We ask at which strain along [010] under uniaxial stress the mean nearest-neighbour distance of TiTaNb2C4 (P2/m) reaches 2.200 Å, within 0.001 Å, and answer this with r2SCAN calculations in the unnamed code. Calculations are available only at the following settings: 0, +1.2, +2.4 and +3.6 %.

Starting at 0 %, the result is 2.210 Å.

Starting from an end setting, the search obtained a value above the target, so only settings on the opposite side remain under consideration. Of these, +2.4 % is taken next and gives 2.205 Å.

The value approached the target but did not reach it. Moving on to +3.6 %, the result is 2.200 Å.

With the result now inside the tolerance, the search ends. It required three runs in all.